Task: find which of 9 crystals of space group Imm2 that contain arsenic has a bulk modulus of 60.65 GPa, within 1.00 GPa. The bulk modulus is calculated for one candidate at a time with PET-OMAD-S in UPET.

Each candidate's mean nearest-neighbour distance, as obtained in earlier calculations, is given here.

| candidate | mean nearest-neighbour distance (Å) |
|---|---|
| Ga3SbAs2 | 2.4820 |
| B3Sb2As | 2.1361 |
| Al2Ga3Sb4As | 2.6006 |
| AlGa2In2As5 | 2.5007 |
| Al3AsP2 | 2.3808 |
| NbBiAs2I2 | 2.7255 |
| AlGa2As2P | 2.3915 |
| Al2Ga3SbAs4 | 2.4809 |
| Al7GaAs6P2 | 2.4154 |

In earlier results on crystals of space group Imm2 that contain arsenic, mean nearest-neighbour distances and bulk moduli mostly move in opposite directions, a larger mean nearest-neighbour distance going with a lower bulk modulus. The search relies on this. Starting with AlGa2As2P, the result is 69.89 GPa. Next, with a larger mean nearest-neighbour distance: Al2Ga3SbAs4 (2.4809 Å), giving 59.98 GPa. The crystal therefore meets the target 60.65 GPa, which completes the search.